Finding a crystal with a chosen formation energy among crystals that contain germanium

Calculations with PBEsol in VASP are used to find which of 14 crystals that contain germanium reaches a formation energy of -0.64 eV/atom, within 0.08 eV/atom. We go through the candidates one by one.

Earlier calculations provide a useful starting point. The table lists the volume per atom of every candidate.

```
candidate,structure,volume per atom (Å³)
Si3GeSn2,P3m1,25.024
Ge2Sb2Te3S2,Cm,27.769
LiHfGe,I4/mmm,16.840
Ba2SiGeO6,Fm-3m,11.330
CoPt5Si2Ge,Pm,14.073
ZrTiSi3Ge,C2,15.472
Sc2CdAuGe2,Pmm2,18.384
Nb3Si4Ge2C5,Cm,12.301
VMoSiGe3,Cm,14.165
Ge2Bi2Te4Se,Cm,30.469
SiGe2SnO8,P2,9.501
GeSb2Te2S2,Imm2,27.273
Ir4SiGe3,Pm,15.092
SiGe6Pb,Amm2,24.770
```

For crystals that contain germanium, earlier results suggest a pattern. Where the volume per atom is larger, the formation energy is mostly higher as well. We let this guide the search. The search opens with Ge2Sb2Te3S2, whose formation energy turns out to be -0.08 eV/atom. Too high. To bring the value down, we move to a smaller volume per atom. The next candidate is SiGe6Pb with 24.770 Å³, and it gives 0.15 eV/atom. For SiGe6Pb the value went the wrong way, although the rule of thumb said otherwise. The volume per atom alone does not decide the outcome, and we continue. We are above the target, so the next crystal should have a smaller volume per atom. LiHfGe fits, with 16.840 Å³, and gives -0.56 eV/atom. The result lies within the tolerance, so we have found the crystal we wanted after three runs.